Among 15 crystals of two elements, a minimum optical phonon frequency of 79 cm⁻¹, within 5 cm⁻¹, is sought. Each candidate is calculated in turn with PET-OMAD-S in UPET.

Values of the bulk modulus, taken from earlier calculations, are listed for all candidates.

```
candidate    structure  bulk modulus (GPa)
Na2O             Pn-3m               33.62
RhTe         NiAs type              134.56
BaPd              Cmcm               33.26
In4Cu             Ccce               51.74
SiPb3            P-4m2               35.20
W6Mo              C2/m              290.30
LiIr           WC type              148.74
Si7C              P3m1               99.36
Na3Sb         P6_3/mmc               19.50
WMo2            I4/mmm              272.50
RhRu             P-3m1              308.79
Ag3Au       Cu3Au type              122.77
SiGe         NiAs type               81.48
MgW2       cubic Laves              177.31
ScAl2      cubic Laves               80.20
```

Earlier results for crystals of two elements show that a higher bulk modulus mostly goes with a higher minimum optical phonon frequency. This guides the choice of candidates.

Starting with SiPb3 gives a minimum optical phonon frequency of 25 cm⁻¹. The value falls short of the target, so the next candidate has a higher bulk modulus. RhTe, at 134.56 GPa, gives 83 cm⁻¹. This is within the tolerance, and the search stops at this crystal after two runs.